**Target minimum direct gap for Li2CdSiO4 (C2/m), varying the thickness of a film with (100) faces**

For Li2CdSiO4 (C2/m), the thickness of a film with (100) faces is varied until the minimum direct gap is 2.59 eV within 0.01 eV. Each run is an r2SCAN calculation in VASP 6.6.1. Geometries come from an earlier relaxation with PBEsol. Possible settings: 4.8, 9.6, 14.4 and 19.2 Å only.

Starting at 4.8 Å: 2.75 eV.

The first run used an extreme setting and gave a value that is too high, so only settings on one side remain. Next is 9.6 Å, which gives 2.68 eV.

The last step went the right way but not far enough, so the next run is at 14.4 Å, further on. It gives 2.59 eV.

Done. At 14.4 Å the result is 2.59 eV, within range of 2.59 eV, after three runs.